Calculations with PBEsol in VASP are used to determine the biaxial strain in the (001) plane at which Hf2TiVO8 (Cm) reaches a mean nearest-neighbour distance of 1.8951 Å, allowing a deviation of 0.0004 Å. Calculations are available only at 0, +1.2, +2.4 and +3.6 %, so the answer can be given only in terms of these settings.

Starting at 0 %, the first run returns 1.8870 Å. The present value is too low. Given that stretching a crystal usually moves its atoms apart, the appropriate step is towards +2.4 %, and the run at that setting returned 1.8927 Å.

Drawing a straight line through the two most recent runs places the target at roughly +3.4 %, so the next run is made at the nearest available setting, +3.6 %, and gives 1.8950 Å. This lies within the tolerance of the target, and the search therefore ends here.

For reference, the table that follows lists every run discussed so far, arranged in the sequence in which it was performed.

| strain (%) | mean nearest-neighbour distance (Å) |
|---|---|
| 0 | 1.8870 |
| 2.4 | 1.8927 |
| 3.6 | 1.8950 |